### Locating the biaxial strain in the (0001) plane at which Si3Ge3N8 (P-6) reaches a set in-plane stress

Using VASP with PBEsol, we vary the biaxial strain in the (0001) plane for Si3Ge3N8 (P-6) until its in-plane stress comes to -5.0 GPa, within 0.9 GPa. Calculations can be done at -2, -1, +1 and +2 % only, which sets the resolution of the answer.

The search begins at +1 %, which gives 4.6 GPa.

The value so far is too high. Since more stretching needs more tensile stress, the next run moves to -1 %. It gives -4.7 GPa.

With this, the target is met and the search is complete.